### Finding a target band gap among crystals of space group P31m

Using Quantum ESPRESSO 7.5 with PBEsol, we calculate the band gap of 11 crystals of space group P31m one at a time, until one reaches 0.78 eV within 0.08 eV. We already know the mean atomic mass of each crystal, and the table gives these values.

```
candidate     mean atomic mass (u)
ZrTaN                         95.4
Al5GaP6                       32.5
Sc2Ga3InN6                    41.5
Al5GaAs6                      54.5
FeCo3Ni3Pd2                   69.1
Mg3Zn2CdTe6                   90.1
Zn5CdTe6                     100.4
Al5GaN6                       24.1
ZrHf3Ti2C3N3                  66.7
Al5GaSb6                      77.9
Al2In3BN6                     41.1
```

In earlier results for crystals of space group P31m, crystals whose mean atomic mass is higher mostly have a band gap that is smaller. This gives us a reasonable order in which to try the candidates. The calculation for Al5GaSb6 comes first and gives 0.69 eV. The result is below the target. We therefore choose a candidate with a lower mean atomic mass, namely ZrHf3Ti2C3N3 at 66.7 u, and obtain 0.00 eV. For ZrHf3Ti2C3N3, the value went the wrong way, contrary to the rule of thumb. The mean atomic mass evidently does not decide everything, and the search goes on. We are below the target, and a crystal with a lower mean atomic mass comes next: Al2In3BN6, at 41.1 u. Its result is 0.81 eV. With this, the target of 0.78 eV is met, and the search among the crystals ends.